A screen of crystals that contain oxygen for a chosen effective electron mass

The task was to find a crystal with an effective electron mass of 0.18 mₑ, within 0.02 mₑ, among 12 crystals that contain oxygen. Calculations used PBEsol in VASP, one crystal after another. Earlier calculations gave the minimum direct gap of each candidate. The table lists them.

```
candidate          structure  minimum direct gap (eV)
LiBiO3                   R3c                      0.9
Zr2HfSnO8               Pmm2                      2.6
Ba2ZnO3                 C2/c                      2.9
LaNbPb2O6              Fm-3m                      1.6
Ca2Ga2HgO6              R-3m                      0.6
Mg2HfSnO6               I4/m                      2.2
LuScO3                 P-3m1                      4.0
TaAgO3      cubic perovskite                      2.1
GeSnO4                Pmn2_1                      1.0
KHf2BiO6               I-42m                      2.4
Rb2BrClO6                 Cm                      3.9
BaSrBi4O12              P2/m                      1.4
```

For crystals that contain oxygen, earlier data linked minimum direct gap and effective electron mass. A larger minimum direct gap mostly came with a larger effective electron mass. That guided which candidate we tried.

LaNbPb2O6 was calculated first. The effective electron mass was 0.28 mₑ.

Too high. The next candidate needed a smaller minimum direct gap. GeSnO4 had 1.0 eV and gave 0.19 mₑ.

This was the one. It met the target of 0.18 mₑ, and the search ended after two runs.